This search covers 9 crystals of four elements. The target is a formation energy of −2.257 eV/atom, with a tolerance of 0.090 eV/atom, and I calculate the candidates singly with MACE-MPA-0 in MACE 0.3.16. The table below gives the mean nearest-neighbour distance of each candidate, as known from earlier calculations.

| candidate | structure | mean nearest-neighbour distance (Å) |
|---|---|---|
| Ca4SeS3O12 | Pm | 1.7526 |
| LiScIr4O8 | F-43m | 2.0578 |
| In2BAsP2 | I-4m2 | 2.3597 |
| Hf2TiNbO8 | Cmmm | 2.0444 |
| Al8Sb4As3P | R3m | 2.4961 |
| InCoAgPd3 | P3m1 | 2.6978 |
| Ti6AlInC2 | P4/mmm | 2.2595 |
| MnCo4Ni2Pt | I4/mmm | 2.5430 |
| CaZrIn2O6 | R32 | 2.0925 |

For crystals of four elements, the formation energy is mostly higher where the mean nearest-neighbour distance is larger, according to earlier results. This guided my choice.

1. Starting with Ti6AlInC2, I get −0.594 eV/atom for the formation energy.
2. Since the result is too high, I moved to Ca4SeS3O12, whose mean nearest-neighbour distance is smaller at 1.7526 Å. The result is −2.219 eV/atom.

This crystal meets the target of −2.257 eV/atom, and I stopped the search here.